**Finding the share of I replaced by Br at which SnH5CI3N2 (Amm2) reaches a target volume per atom**

Which share of I replaced by Br gives SnH5CI3N2 (Amm2) a volume per atom of 19.484 Å³, within 0.200 Å³? Runs with LDA in VASP 6.6.1 are carried out until this is settled. The setup permits calculations at 0, 33.3, 66.7 and 100 %, and no other values can be chosen.

At 66.7 %, the calculation yields 17.741 Å³. This lies below the target. A second run at 33.3 % is needed to establish the direction, and it gives 18.489 Å³. The direction is correct, yet the step was too small. We proceed to 0 % and obtain 19.461 Å³. This agrees with the target of 19.484 Å³ within the tolerance, which concludes the search after three runs.